At which strain along [001] under uniaxial stress does the density of states near the Fermi level of CdO (rock salt) reach 0.20 states/eV per atom, within 0.01 states/eV per atom? Calculations with PBEsol in the unnamed plane-wave code answer this. Runs are possible only at -4.5, -3, -1.5 and 0 %.

The search begins with a run at 0 %, which gives 0.24 states/eV per atom.

The first run at an extreme setting gave a value that was too high. This leaves settings on one side only. We therefore try -1.5 %. The result is 0.20 states/eV per atom.

The run at -1.5 % gives 0.20 states/eV per atom, which meets the target of 0.20 states/eV per atom. The search took two runs.